Determination of the share of Sc replaced by Al that gives Sc5InN6 (C2/m) a prescribed lattice parameter b

Calculations with vdW-DF-cx in SIESTA 5.4.2 are used to find the share of Sc replaced by Al at which the lattice parameter b of Sc5InN6 (C2/m) comes to 2.957 Å, allowing a deviation of 0.010 Å. Calculations can be performed only at the following settings: 0, 20, 60, 80 and 100 %.

The search begins at 20 %, where the value obtained is 3.154 Å.
The value exceeds the target. One run alone does not indicate the direction of change, so a further run follows at 0 %, giving 3.203 Å.
As the previous change moved the result away from the target, the search turns to the other side, to 60 %. The value there is 3.072 Å.
Since the last result approached the target without reaching it, the setting is moved further on, to 80 %, yielding 3.023 Å.
Although the change moved toward the target, it fell short, so the search proceeds further, to 100 %. The result there is 2.959 Å.
The result is thus close enough to the target, and the search is complete after five runs.